SiO2 (P4_32_12): pressure required for a specified lattice parameter c

Target: a lattice parameter c of 6.226 Å for SiO2 (P4_32_12), within 0.030 Å. Setting varied: pressure. Each run is calculated with PBEsol in VASP 6.6.1. The workflow accepts 2.5, 5, 7.5 and 10 GPa as settings and no others.

The initial run is made at 10 GPa and gives 6.103 Å. 7.5 GPa is chosen next because the value is too low and pressure usually shortens the lattice parameters. The calculation returns 6.214 Å. This is within the tolerance of the target, and the search ends after two runs.